## Finding a crystal with a given formation energy among crystals that contain mercury

We look for a crystal among 10 crystals that contain mercury whose formation energy is −0.7868 eV/atom, to within 0.0500 eV/atom. Candidates are calculated one by one with PBE in GPAW.

The table below gives the mean atomic mass of every candidate, which is known beforehand.

| candidate | structure | mean atomic mass (u) |
|---|---|---|
| MgTiHg6 | P-6m2 | 159.5 |
| HgSnTeS | R3m | 119.7 |
| Hg2BiI | R3m | 184.3 |
| Zn2HgO3 | P3m1 | 63.2 |
| LaHg | CsCl type | 169.8 |
| Mn4HgO8 | C2/m | 42.2 |
| ZrHgSbN | P3m1 | 106.9 |
| HgSnTeSe | P4/mmm | 131.5 |
| K2HgSnCl6 | P4/mmm | 61.0 |
| Ti2HgN2 | P4mm | 64.9 |

The choice is guided by what earlier results show for crystals that contain mercury: where the mean atomic mass is higher, the formation energy is mostly higher as well. We start with Hg2BiI. Its formation energy is −0.1300 eV/atom. The value is too high, which points to a lower mean atomic mass. The next choice, HgSnTeS at 119.7 u, yields −0.1624 eV/atom. The result lies above the target, so the search moves to a lower mean atomic mass. Ti2HgN2, at 64.9 u, gives −0.8098 eV/atom. This is the crystal we were looking for, and the search ends here.